## Setting the maximum zone-centre phonon frequency without LO shift of Ti3AlN (Pm-3m) by adjusting the strain along [110] under uniaxial stress

The task is to find the strain along [110] under uniaxial stress at which Ti3AlN (Pm-3m) has a maximum zone-centre phonon frequency without LO shift of 683.9 cm⁻¹, to within 1.0 cm⁻¹. The maximum zone-centre phonon frequency without LO shift is calculated with LDA in SIESTA. Calculations can only be carried out at the following settings: 0, +1, +2 and +3 %.

We start at +3 %. The result is 704.9 cm⁻¹. Next comes +2 %, which gives 702.8 cm⁻¹. It is chosen because the first run, made at the extreme setting, gave a value that was too high, so only settings on the opposite side are left to try.

The result improved without reaching the target. Continuing in the same direction to +1 % yields 695.4 cm⁻¹. A straight line through the last two runs reaches the target at about -0.6 %. The nearest available setting is 0 %, which gives 683.4 cm⁻¹. No more runs are needed, since this result is within the tolerance of the target.

The runs described so far are summarised in the following table, in the order they were made.

| strain (%) | max. phonon at Γ, no LO shift (cm⁻¹) |
|---|---|
| 3 | 704.9 |
| 2 | 702.8 |
| 1 | 695.4 |
| 0 | 683.4 |